I have 13 crystals that contain aluminium to choose from and want one with an effective hole mass of 2.1 mₑ, within 0.1 mₑ. The effective hole mass is calculated with PBE in VASP 6.6.1, candidate by candidate. The geometries were fixed in advance by a relaxation with PBEsol, and these calculations used them as they were.

I start from the band gap of each candidate, known from earlier calculations:

| candidate | band gap (eV) |
|---|---|
| AlGaAsP (Pc) | 1.21 |
| Sc2AlN3 (P-3m1) | 0.36 |
| Al2GaBN4 (I-42m) | 3.10 |
| TaAlPb2O6 (P4/mmm) | 1.51 |
| Sc3AlBN5 (Cm) | 0.76 |
| Al4SbAs2P (Cm) | 0.89 |
| AlIn2SbP2 (Imm2) | 0.36 |
| Al4GaIn2BN8 (Cm) | 1.96 |
| GaAlN2 (R3m) | 2.69 |
| AlInS3 (R-3) | 1.55 |
| Al3InO6 (R3) | 3.78 |
| Al3GaIn2P6 (P-4m2) | 1.60 |
| ScAl2InN4 (P3m1) | 1.60 |

Among crystals that contain aluminium, a larger band gap mostly goes with a larger effective hole mass, as earlier results show. This tells me which candidate to try.

1. My first calculation is for Sc2AlN3, and it gives 0.4 mₑ.
2. Too low, so the next candidate should have a larger band gap. I pick Al2GaBN4, with 3.10 eV, which gives 0.6 mₑ.
3. The result lies below the target. Next I take Al3InO6, with a larger band gap of 3.78 eV, and obtain 2.1 mₑ.

That matches the target of 2.1 mₑ, and I stop after three runs.